## Locating a given mean nearest-neighbour distance among crystals of space group Pmm2

Among 12 crystals of space group Pmm2, a crystal with a mean nearest-neighbour distance of 2.096 Å, to within 0.030 Å, was sought. Candidates were calculated one after another with r2SCAN, using VASP 6.6.1. Values of the mean atomic mass, already known for every candidate, are given in the table below.

| candidate | mean atomic mass (u) |
|---|---|
| Ti3Mo5N8 | 46 |
| GaInAsP | 73 |
| CaPbPBr | 90 |
| InCuSeS | 72 |
| TaNb2AlCN3 | 56 |
| AlInAsN | 58 |
| MgCdHg2Te4 | 131 |
| Nb3Al2Mo3 | 78 |
| ScAlN2 | 25 |
| Ba2CdGeO5 | 60 |
| PtRuW2 | 166 |
| ZrTiSnPbO6 | 56 |

For crystals of space group Pmm2, previous results indicated that the mean atomic mass and the mean nearest-neighbour distance mostly rose together, those with a higher mean atomic mass having a larger mean nearest-neighbour distance. This informed the selection.

The search began with TaNb2AlCN3, which gave a mean nearest-neighbour distance of 2.127 Å. As the value exceeded the target, the next candidate was Ti3Mo5N8, whose mean atomic mass was lower at 46 u. The result was 2.145 Å. The value for Ti3Mo5N8 departed from the target rather than approaching it, indicating that factors other than the mean atomic mass were involved. To lower the result, a candidate with a lower mean atomic mass was selected, namely ScAlN2 (25 u). It gave 2.089 Å. The search concluded with ScAlN2, whose value of 2.089 Å met the target.